## Finding a crystal with a chosen electron affinity among single layers that contain selenium

For a set of 10 single layers that contain selenium, the task is to find one with an electron affinity of 4.725 eV, within 0.060 eV. Candidates are calculated one by one with PBEsol in GPAW 26.7.0.

Earlier calculations provide the band gap of each candidate, as listed below.

```
candidate    band gap (eV)
CdSe                  0.37
ZnGa2Se4              0.44
Bi3SbTeSe5            0.68
Pb8Se5S3              1.21
W3MoSe8               1.58
Hf4SeS7               0.92
As2Te2Se              0.88
TaReSe4               1.23
MnBi2Se4              0.51
ScSb3Te3Se3           0.67
```

Earlier results for single layers that contain selenium show that those with a larger band gap mostly have a smaller electron affinity. This was used to guide the choice of the next candidate.

The first calculation, for TaReSe4, gives 4.051 eV.

This is too low, so a crystal with a smaller band gap is next: As2Te2Se, whose band gap is 0.88 eV. It gives 4.076 eV.

The result is below the target, so we choose a crystal with a smaller band gap, namely ZnGa2Se4 (0.44 eV). It gives 4.316 eV.

Because this is too low, we move to a smaller band gap and calculate CdSe, whose band gap is 0.37 eV. This gives 4.685 eV.

CdSe meets the target with 4.685 eV, after four runs.